How the biaxial strain in the (001) plane sets the density of LiBr (rock salt)

The question here is at which biaxial strain in the (001) plane the density of LiBr (rock salt) comes to 3.46 g/cm³, to within 0.01 g/cm³. Calculations with PBE in CP2K 2026.2 are used to find it. Calculations can be run only at the settings -1, 0, +1 and +2 %.

The first run, at +1 %, gives 3.37 g/cm³. We know that stretching a crystal usually lowers its density. With the current value too low, this points to 0 % as the next setting, and the run there gives 3.42 g/cm³. By a linear estimate through the last two runs, the target lies near -0.8 %. The run at -1 %, the nearest available setting, gives 3.46 g/cm³. Since this falls within the tolerance, the search ends after three runs.